Selecting from crystals that contain cobalt for a required mean nearest-neighbour distance

Using PBE in VASP, we calculate the mean nearest-neighbour distance of 11 crystals that contain cobalt one after the other until one of them comes within 0.01 Å of 2.34 Å. The mean atomic mass is known beforehand for all candidates and is given in the following table.

| candidate | mean atomic mass (u) |
|---|---|
| V2CoNiSi8 (C2/m) | 37.0 |
| TaAlCoRu (P4mm) | 92.0 |
| FeCoNi2 (I-4m2) | 58.0 |
| CoPt2Si6 (P-3m1) | 68.6 |
| CoNiRu2Si8 (P2/m) | 45.4 |
| Al7Co4Rh (Pmmm) | 44.0 |
| Co2Ru (antifluorite) | 73.0 |
| AlCoCuIr (F-43m) | 85.4 |
| CoPd3Te2S2 (P3m1) | 87.2 |
| FeCoNiPd (Pmmm) | 70.0 |
| Li2CoNiO4 (P-3m1) | 24.4 |

For crystals that contain cobalt, earlier calculations show that the mean nearest-neighbour distance is mostly larger where the mean atomic mass is higher. We made use of this trend when choosing candidates.

1. The first candidate is Al7Co4Rh, and its mean nearest-neighbour distance comes out as 2.43 Å.
2. To bring the value down, we take V2CoNiSi8, which has a lower mean atomic mass (37.0 u). This gives 2.34 Å.

This crystal is the one the search was after. Finding it took two runs in total.